The task is to find, among 11 crystals of space group R3, a crystal with a band gap of 3.11 eV. The tolerance is 0.10 eV. The calculations use r2SCAN in GPAW 26.7.0, one candidate at a time. The structures used here were not relaxed with the same method. Their relaxation had been done with PBEsol. The mean atomic mass of all candidates is already available. It is listed below.

| candidate | mean atomic mass (u) |
|---|---|
| MgZnGeSnO6 | 38 |
| GaAu4Pb | 177 |
| MgTiSb2S6 | 51 |
| AlGa3O6 | 33 |
| MgTiAs2S6 | 41 |
| Pt4As7N | 110 |
| KHgAs3O6 | 51 |
| AlIn3O6 | 47 |
| Sc2TiBiO6 | 44 |
| MgTiBi2S6 | 68 |
| Nb2PbO6 | 54 |

Among crystals of space group R3, a higher mean atomic mass mostly goes with a smaller band gap. Earlier results show this. We use it to choose the next candidate.

The first candidate is AlGa3O6. Its band gap comes out at 4.08 eV. The value is too high. We therefore choose a crystal with a higher mean atomic mass. That crystal is Nb2PbO6, with 54 u. It gives 3.13 eV. The result lies within the tolerance. So this is the crystal sought.